Picking a crystal by its surface energy: a look at films that contain manganese

Which of 11 films that contain manganese has a surface energy of 2.5 J/m², within 0.1 J/m²? To find out, we calculate the surface energy with PBEsol in GPAW, one candidate at a time.

Previous calculations provide a starting point: the mean nearest-neighbour distance of each candidate, shown here.

\begin{tabular}{lrrr}
\hline
candidate & crystal structure & film & mean nearest-neighbour distance (Å) \\
\hline
Mn2CuSn(100) & Ama2 & 4.3 Å & 2.5882 \\
La2MnGa6(111) & Fm-3m & 5.1 Å & 2.6128 \\
BaMn2Sb2(101) & I4/mmm & 4.2 Å & 2.7469 \\
MnNi2Sn(110) & Heusler & 6.3 Å & 2.5149 \\
MnCo2Si(110) & Heusler & 5.9 Å & 2.3577 \\
MnGa(110) & P4/mmm & 7.6 Å & 2.5810 \\
Mn2As(100) & P4/nmm & 5.3 Å & 2.4084 \\
LaMnSi(100) & P4/nmm & 8.0 Å & 2.4811 \\
MnAlGe(100) & P4/nmm & 3.8 Å & 2.4916 \\
NbMn(010) & Cmmm & 11.1 Å & 2.5346 \\
MnAu2(001) & I4/mmm & 8.7 Å & 2.7469 \\
\hline
\end{tabular}

For films that contain manganese, earlier results show that mean nearest-neighbour distance and surface energy tend to move in opposite directions: a larger mean nearest-neighbour distance mostly means a lower surface energy. We use this to pick the next candidate. First up is LaMnSi(100), and its surface energy is 1.3 J/m². The value lies below the target. A crystal with a smaller mean nearest-neighbour distance should help, so MnCo2Si(110) (2.3577 Å) is next, giving 2.5 J/m². That settles it: this crystal is the one we were after.